Among 10 films that contain nitrogen, the aim is to find one with a work function of 4.030 eV, within 0.060 eV, by calculating the work function with PBE in GPAW for one candidate after another.

For each candidate, earlier calculations give the mean nearest-neighbour distance shown in the table.

| candidate | crystal structure | film | mean nearest-neighbour distance (Å) |
|---|---|---|---|
| TaNbN(100) | P4/nmm | 7.9 Å | 2.131 |
| ZrTi2N3(10-10) | P-3m1 | 5.4 Å | 1.959 |
| FeCoN(100) | Pmn2_1 | 4.2 Å | 1.848 |
| NbN(11-20) | WC type | 7.4 Å | 2.144 |
| HfN(110) | rock salt | 11.3 Å | 2.218 |
| HfTi2N3(010) | Immm | 8.7 Å | 2.101 |
| Sc2AlN3(001) | Immm | 4.6 Å | 2.100 |
| ZrHfN2(110) | P4/mmm | 9.1 Å | 2.198 |
| Ti2NCl(11-20) | P-6m2 | 7.5 Å | 2.165 |
| TiWN2(10-10) | P-3m1 | 9.9 Å | 2.056 |

Earlier results for films that contain nitrogen show that those with a larger mean nearest-neighbour distance mostly have a smaller work function, which guides the choice among these candidates.

Calculated first, HfTi2N3(010) gives 2.578 eV. With the result below the target, ZrTi2N3(10-10) is chosen for its smaller mean nearest-neighbour distance of 1.959 Å. It gives 4.067 eV. Since this is within the tolerance of the target value, this crystal is the one that was looked for, found after two runs.